**MgZnO2 (P3m1): the biaxial strain in the (0001) plane needed for a wanted volume per atom**

I search for the biaxial strain in the (0001) plane that brings the volume per atom of MgZnO2 (P3m1) to 11.568 Å³ ± 0.005 Å³, calculating with LDA in VASP 6.6.1. I can run calculations only at the following settings: 0, +0.5, +1 and +1.5 %.

The first run, at 0 %, gives 11.462 Å³. So far the result is too low. Because stretching a crystal usually gives it more volume, the next run used +1 %. It gives 11.540 Å³. A straight line through the last two runs reaches the target at about +1.36 %. The nearest available setting is +1.5 %, which gives 11.567 Å³. This result lies within the tolerance of the target, and I stop after three runs.